Finding the right share of Pt replaced by Pd for a chosen lattice parameter b in PtGe (Pnma)

We want the share of Pt replaced by Pd at which PtGe (Pnma) has a lattice parameter b of 3.607 Å, to within 0.008 Å, and we find it with LDA calculations in VASP. The choice is limited to the settings that can actually be calculated, namely 0, 25, 50, 75 and 100 %.

To begin with, a run at 25 % gives 3.665 Å. The value is above the target, and it is not yet clear which way the setting should change. At 75 % the result is 3.606 Å. That is within the tolerance, so the search ends here after two runs.